Task: find the strain along [11-20] under uniaxial stress at which the minimum direct gap of Li2ZrN2 (P-3m1) reaches 2.28 eV, within 0.01 eV. Calculations with PBEsol in FLEUR MaX-R8.1 answer this. The available settings are limited to -1, 0, +1 and +2 %. No other values can be run.

The first run, at +1 %, gives 2.38 eV. The value is above target. To find the direction, the next run is at +2 %: 2.39 eV. That step went the wrong way. At 0 %, on the opposite side, the result is 2.36 eV. The step moved toward the target but fell short, so -1 % is next: 2.28 eV. The target is met within the tolerance, which ends the search.